Finding the pressure for a target volume per atom in WMoO6 (P4mm)

For WMoO6 (P4mm), the pressure is varied until the volume per atom reaches 14.103 Å³, within 0.030 Å³. Each value comes from MACE-MPA-0 in MACE 0.3.16. Runs are only possible at the settings 0, 1.5, 3, 4.5 and 6 GPa.

A first run at 0 GPa yields 14.575 Å³. So far the result is too high. It is known that pressure lowers the volume per atom, so 1.5 GPa is the next setting to try. It gives 14.400 Å³.

A straight line through the two latest runs hits the target near 4.0 GPa, so the next run is at 4.5 GPa. It gives 14.111 Å³. This meets the target of 14.103 Å³ within tolerance, and the search ends after three runs in total.